Finding the right minimum direct gap among crystals that contain antimony

To find which of 14 crystals that contain antimony reached a minimum direct gap of 1.2 eV, within 0.1 eV, candidates were calculated singly with PBE in GPAW 26.7.0. Before these calculations, the crystal structures had been relaxed with PBEsol. Each candidate's mean atomic mass was already available and is listed below.

| candidate | structure | mean atomic mass (u) |
|---|---|---|
| K2SrCdSb2 | Pmc2_1 | 86.96 |
| BaSb2O6 | P-31m | 52.98 |
| SrSb2O6 | P-31m | 47.46 |
| AlGa3Sb4 | P3m1 | 90.40 |
| AlGaInSb3 | Cm | 96.13 |
| Sr2GaSbO6 | Fm-3m | 46.27 |
| Al2GaSb3 | Cc | 81.49 |
| Li7SbO6 | R3 | 19.02 |
| NbPb2SbO6 | Pmm2 | 72.51 |
| LiSbSO | R3m | 44.19 |
| Al2SbAs | F-43m | 62.66 |
| Al4Sb3P | P-43m | 63.02 |
| Na3SbS3 | R3c | 40.99 |
| AlGa4Sb5 | I-4 | 91.47 |

Earlier results for crystals that contain antimony showed that those with a higher mean atomic mass mostly had a smaller minimum direct gap, and this guided the choice.

The first candidate was SrSb2O6, with a minimum direct gap of 3.4 eV.

That was too high, so the next candidate had a higher mean atomic mass: AlGa3Sb4, with 90.40 u. It gave 0.2 eV.

A linear estimate from the last two results pointed to a mean atomic mass of roughly 76.98 u. The closest candidate left was NbPb2SbO6 (72.51 u), which gave 1.2 eV.

With that result, the search had found its crystal after three runs.